Target: a band gap of 1.412 eV, within 0.050 eV. Candidates: 8 crystals that contain zinc. Method: PBE+D3(BJ)+U in VASP, one candidate per run. All calculations use structures previously relaxed with PBE. For guidance, the mean atomic mass of each candidate is given here.

| candidate | structure | mean atomic mass (u) |
|---|---|---|
| Zn3CdSe2S2 | Fmm2 | 66.33 |
| K2ZnSiSe4 | I-4 | 60.94 |
| ZnCdSeS | I2_12_12_1 | 72.21 |
| ZnCd3Se2S2 | Fmm2 | 78.08 |
| ZnS | P6_3mc | 48.72 |
| Mg3Zn2O5 | R-3m | 28.37 |
| ZnO | zinc blende | 40.69 |
| Zn2SeS | P-4m2 | 60.45 |

Among crystals that contain zinc, earlier results link a higher mean atomic mass to a smaller band gap in most cases. The search uses this.

Candidate one is ZnS, at 2.360 eV. Too high, so the search moves to a higher mean atomic mass and takes ZnCdSeS (72.21 u), which yields 1.214 eV. A linear estimate gives a mean atomic mass of about 68.15 u for the target. Among those left, Zn3CdSe2S2 with 66.33 u is closest, and its value is 1.438 eV. That matches the target of 1.412 eV, so this is the crystal sought. The search ends after three runs.